## Screening of crystals that contain selenium for a given formation energy

Among 11 crystals that contain selenium, a crystal with a formation energy of −0.83 eV/atom, within 0.03 eV/atom, is sought. Candidates are calculated one after another with PET-OMAD-S, using UPET.

The mean atomic mass is already known for each candidate and is listed in the following table.

| candidate | structure | mean atomic mass (u) |
|---|---|---|
| Cd5Te3Se2 | C2/m | 110.28 |
| Ba2TiNbSe6 | P-3m1 | 88.93 |
| Hg4SnTe4Se | R3m | 151.04 |
| SrCu2Se2 | I4/mmm | 74.53 |
| MgZnSe2 | R3m | 61.91 |
| TlBiTeSe | C2/m | 154.98 |
| Be7HgTe2Se6 | Amm2 | 62.04 |
| Tl2SiSe3 | P-1 | 112.29 |
| Pb3SeS2 | Immm | 127.45 |
| NbAu3Se4 | P-43m | 124.96 |
| HfSnSe4 | Cmmm | 102.18 |

Earlier results show a trend for crystals that contain selenium: those with a higher mean atomic mass mostly have a higher formation energy. Candidates are chosen with this in mind.

The first candidate is MgZnSe2, with a calculated formation energy of −0.92 eV/atom. To bring the result up, a candidate with a higher mean atomic mass is needed. The next calculation is for SrCu2Se2, with a mean atomic mass of 74.53 u, and gives −0.84 eV/atom. The crystal thus meets the target of −0.83 eV/atom, and the search concludes.